This search looks for the biaxial strain in the (0001) plane that brings the in-plane stress of Cu2SeS (P3m1) to -2.952 GPa, with a tolerance of 0.300 GPa, using LDA calculations run in VASP. Only the settings -1.5, -0.75, +0.75 and +1.5 % were available for the runs.

A first calculation at +0.75 % gives a value of 1.489 GPa. With the value too high, the choice of the next setting follows from the fact that more stretching needs more tensile stress. Accordingly, -1.5 % is tried next, and it yields -2.996 GPa. This lies within the tolerance, which completes the search. Between the runs, the interpolated setting for exactly -2.952 GPa is about -1.478 %.